Biaxial strain in the (0001) plane as a control on the mean nearest-neighbour distance of AlCoAg (P3m1)

Which biaxial strain in the (0001) plane gives AlCoAg (P3m1) a mean nearest-neighbour distance of 2.6660 Å, within 0.0008 Å? We answer this with EAM calculations in LAMMPS 22 Jul 2025. The answer has to come from a fixed set of settings, because runs are possible only at 0, +0.8, +1.6 and +2.4 %.

We start with +1.6 % and obtain 2.6721 Å. The result is above the target. To find the direction, we run at +0.8 % as well, and obtain 2.6773 Å. A linear estimate from the last two runs points to about +2.54 %. We run at +2.4 %, the closest setting we have, and get 2.6665 Å. The result matches 2.6660 Å within the tolerance, which ends the search.

All runs from the steps above appear below, listed in the order we made them.

```
strain (%)  mean nearest-neighbour distance (Å)
1.6                                      2.6721
0.8                                      2.6773
2.4                                      2.6665
```